# Going through films that contain oxygen to hit a chosen ionisation energy

Here we have 15 films that contain oxygen, and we want the one whose ionisation energy is 6.0 eV, within 0.2 eV. We'll compute ionisation energy candidate by candidate with PBEsol in CP2K 2026.2.

For each candidate, the mean nearest-neighbour distance is already known from earlier calculations, as shown in the table.

| candidate | crystal structure | film | mean nearest-neighbour distance (Å) |
|---|---|---|---|
| VAlO4(100) | I-4m2 | 5.5 Å | 1.77 |
| LaVO4(110) | I4_1/amd | 7.9 Å | 1.84 |
| ZnO(110) | P4_2/mnm | 13.7 Å | 1.92 |
| AlPO4(110) | C222_1 | 5.1 Å | 1.59 |
| GeSnO4(010) | Cmmm | 13.3 Å | 1.96 |
| Bi2TeO2(101) | – | 8 Å, Bi at the surface | 2.40 |
| Ta2O5(010) | Cmmm | 6.5 Å | 1.91 |
| LuScO3(001) | C2/m | 5.9 Å | 2.09 |
| YAsO4(110) | I4_1/amd | 7.5 Å | 1.82 |
| LiScO2(001) | P4_12_12 | 9.9 Å | 1.93 |
| HfGeO4(100) | Cmmm | 12.9 Å | 1.92 |
| ZrTiO4(001) | P2_1 | 10.2 Å | 1.93 |
| ZrGeO4(001) | I4_1/a | 10.5 Å | 1.85 |
| NbNO(110) | I4_1md | 9.7 Å | 1.90 |
| TiO2(001) | I4_1/amd | 19.1 Å | 1.93 |

In films that contain oxygen, the trend from earlier results is that the ionisation energy is mostly lower where the mean nearest-neighbour distance is larger. We'll let that guide the choice. We start with HfGeO4(100), and its ionisation energy comes out at 7.9 eV. Since the result is above the target, we pick LuScO3(001) with its larger mean nearest-neighbour distance of 2.09 Å. That gives 5.9 eV. This crystal fits, and the search ends after two runs.